We sought the biaxial strain in the (100) plane at which the minimum direct gap of CuSbS2 (Pnma) reaches 0.83 eV to within 0.01 eV, using PBEsol calculations in the unnamed plane-wave code. Runs are available at -2.4, -1.2, 0, +1.2 and +2.4 % and at no other settings.

The first calculation, at 0 %, gave 0.91 eV. The result lies above the target. To establish the trend, a second point was calculated at -2.4 %, giving 1.00 eV.

From a linear estimate through the last two runs, the target should be reached at roughly +2.1 %. At +2.4 %, the closest accessible setting, the value was 0.74 eV. A straight line through the last two points reaches the target at about +0.7 %. The nearest available setting is +1.2 %, which gave 0.83 eV. With this value inside the tolerance, the search was concluded.